Objective: find the biaxial strain in the (001) plane at which the strain normal to the plane of MnFe3Ni12 (P4/mmm) reaches -0.8 % within 0.2 %. Each run is a PBEsol calculation in the unnamed code. Runs are available only at the following settings: -1.6, -0.8, +0.8 and +1.6 %.

At -1.6 %, the calculated value is 1.8 %.
As a crystal that is stretched in a plane usually gets thinner across it, a value that is too high indicates on which side to continue. The next run uses +0.8 % and yields -0.9 %.
The search is terminated: the tolerance is satisfied after two runs.
The exact target value of -0.8 % lies at about +0.711 %, according to interpolation between runs.